The target is a density of 5.098 g/cm³ for Al2Ga3InN6 (Cm), within 0.030 g/cm³. The setting to vary is the share of N replaced by As. Each run uses WC in SIESTA 5.4.2. Only the following settings can be computed: 0, 33.3, 66.7, 83.3 and 100 %.

At 33.3 %, the first run yields 5.366 g/cm³.

This is too high. One run does not show which way to go. A second run at 66.7 % gives 5.101 g/cm³. This is close enough. The search is complete after two runs.